## Which of the crystals that contain arsenic has the wanted band gap

Among 9 crystals that contain arsenic, which one has a band gap of 0.82 eV, within 0.03 eV? To answer this, we calculate the band gap with TPSS in VASP 6.6.1, one candidate after another. Before these calculations, all structures were relaxed with PBE.

We already know the mean atomic mass of all candidates. It is listed below.

| candidate | mean atomic mass (u) |
|---|---|
| KNaGeAs2 (C2) | 56.91 |
| AlInAs2 (P-4m2) | 72.91 |
| TaAs (I4_1md) | 127.94 |
| Al5Sb3As2 (R3m) | 65.00 |
| AlGaInAs3 (Imm2) | 72.72 |
| AlSb3As2P2 (Pmm2) | 75.51 |
| Ru2AsP (Pmc2_1) | 77.01 |
| GaIn2As2P (Imm2) | 80.03 |
| Al6Sb3As2P (Pm) | 59.00 |

Earlier results for crystals that contain arsenic show a pattern. Those with a higher mean atomic mass mostly have a smaller band gap. This guides the choice of candidates.

The search starts with TaAs, which gives 0.00 eV. Too low. We move to a lower mean atomic mass and select GaIn2As2P, with 80.03 u. There the value is 0.00 eV. The result lies below the target. We therefore turn to a crystal with a lower mean atomic mass: KNaGeAs2, at 56.91 u. Its value is 0.83 eV. With this result the target is met. The search ends here.